Transverse speed of sound of crystals that contain selenium: locating a target value

Which of the 15 crystals that contain selenium has a transverse speed of sound of 2.8 km/s, within 0.1 km/s, is found by calculating candidates in turn with CHGNet 0.3.0 in the chgnet package.

The mean atomic mass is already known for each candidate and is listed below.

| candidate | structure | mean atomic mass (u) |
|---|---|---|
| Mg2SeS | P-4m2 | 39.91 |
| CdSe | zinc blende | 95.69 |
| Ba2Fe2Se2OF2 | I4/mmm | 66.48 |
| Pb3Te2Se | P-3m1 | 159.30 |
| Rb2Se | antifluorite | 83.30 |
| MgSe | rock salt | 51.64 |
| Ba2Fe2H2Se2O | I4/mmm | 62.48 |
| Cd2SeS | P-4m2 | 83.96 |
| Mg2CrSeO8 | Amm2 | 25.63 |
| Mg2Cd3Se5 | I-4m2 | 78.07 |
| Pb4TeSe3 | Pm-3m | 149.16 |
| GeSe | rock salt | 75.80 |
| SnSe | rock salt | 98.84 |
| HgSe | zinc blende | 139.78 |
| Zn2SeS | P-4m2 | 60.45 |

Earlier results for crystals that contain selenium show that those with a higher mean atomic mass mostly have a lower transverse speed of sound. This guides the choice of the next candidate. For Rb2Se, the first candidate, the calculated transverse speed of sound is 1.5 km/s. Too low, so a lower mean atomic mass is chosen: Mg2CrSeO8, at 25.63 u. Result: 2.8 km/s. The tolerance is met, and the search ends with this crystal.